Among 14 crystals of space group P-4m2, we look for one with a Debye temperature of 526 K, to within 10 K. Each candidate is calculated in turn with PET-OMat-S, using UPET.

From earlier calculations we already know the volume per atom of every candidate. They are collected here.

| candidate | volume per atom (Å³) |
|---|---|
| CdCuS2 | 21.6 |
| Li12MoTeN8 | 10.1 |
| Ge3C | 17.4 |
| Pt2NCl | 15.8 |
| ScIn5N6 | 15.9 |
| In2SbP | 31.3 |
| Ni2BiBr | 22.0 |
| NbFeN2 | 11.7 |
| Li2VTe2 | 26.7 |
| GaAlAs2 | 23.7 |
| Mn4Co2SiGe | 11.5 |
| MgZnTe2 | 32.0 |
| La2O3 | 18.9 |
| Cd2TeS | 31.0 |

Among crystals of space group P-4m2, a larger volume per atom has mostly gone with a lower Debye temperature in earlier results. We use this to decide which candidate to try. The search begins with Li12MoTeN8, whose Debye temperature turns out to be 709 K. The result exceeds the target. Next comes La2O3, with a larger volume per atom of 18.9 Å³, and it gives 351 K. If we draw a straight line through the last two results, the target falls at a volume per atom of roughly 14.6 Å³. The closest candidate left is Pt2NCl, at 15.8 Å³, which yields 192 K. The result for Pt2NCl moved away from the target, against the rule of thumb, so the volume per atom is not all that counts. We continue with the search. Since the value is too low, we pick a candidate with a smaller volume per atom. That is Mn4Co2SiGe, at 11.5 Å³, which yields 526 K. This is the crystal we were looking for, and the search ends here.